The question here is which of 15 crystals that contain palladium reaches a density of 7.27 g/cm³, give or take 0.50 g/cm³. We calculated the density one candidate at a time, using PBEsol in Quantum ESPRESSO 7.5. We already have the mean atomic mass for all candidates. It is given in the following table.

\begin{tabular}{lr}
\hline
candidate & mean atomic mass (u) \\
\hline
NiPd3Si3Ge (Pm) & 66.85 \\
K2PdH4 (I4/mmm) & 26.95 \\
NiPd3Si2Ge2 (Pm) & 72.42 \\
Au3Pd (I4/mmm) & 174.33 \\
ScAlPd2 (Heusler) & 71.19 \\
CrPdO2 (C2/m) & 47.60 \\
InPd5As (P4/mmm) & 103.12 \\
Li3PdRu3O8 (R-3m) & 37.23 \\
Co3Pd3Si2 (Pmmm) & 69.03 \\
PdSe (NiAs type) & 92.70 \\
TiPdGe2 (Pmm2) & 74.89 \\
CoCuPd (P-3m1) & 76.30 \\
Co2Pd (I4/mcm) & 74.76 \\
Pd3Pt5 (I4/mmm) & 161.83 \\
K2PdSe2 (Immm) & 68.51 \\
\hline
\end{tabular}

Earlier results for crystals that contain palladium show that those with a higher mean atomic mass mostly have a higher density. We used this to guide which candidate to try.

First we calculated Au3Pd: 17.75 g/cm³.

This is too high, so next we tried a crystal with a lower mean atomic mass: Co2Pd, whose mean atomic mass is 74.76 u. It gives 9.42 g/cm³.

Drawing a straight line through the two latest results, we expect the target near a mean atomic mass of 49.06 u. The closest remaining candidate is CrPdO2 at 47.60 u, which gives 7.31 g/cm³.

Since this is within the tolerance of the target, we can stop here.